Task: find which of 10 crystals that contain tin has a density of states near the Fermi level of 0.152 states/eV per atom, within 0.007 states/eV per atom. The density of states near the Fermi level is calculated for one candidate at a time, with PBE+D3(BJ) in GPAW. Before these calculations, the structures were relaxed with PBE.

Candidates and their known mean atomic mass:

```
candidate   structure  mean atomic mass (u)
Si3GeSn4           Pm                    79
Au5Sn             R32                   184
MgCdSn2Se4       Cmmm                    86
CuAg2Sn          Pmm2                    99
GeSn4Pb3           Pm                   146
Ag3Sn            Pmmn                   111
SnSb7             R3m                   121
Si3GeSnC3        Pmm2                    39
Ga3Sn              Cm                    82
CuAuSn         I4/mmm                   126
```

Earlier results on crystals that contain tin are used here. In that group, the density of states near the Fermi level is mostly higher where the mean atomic mass is higher.

We start with Si3GeSn4. Result: 0.077 states/eV per atom. Too low, so we look for a higher mean atomic mass. Ag3Sn has 111 u. It gives 0.277 states/eV per atom. By a straight line through the last two results, the target lies near 91 u in mean atomic mass. MgCdSn2Se4 is closest at 86 u. It gives 0.145 states/eV per atom. This crystal fits the target 0.152 states/eV per atom. The search ends here, after three runs.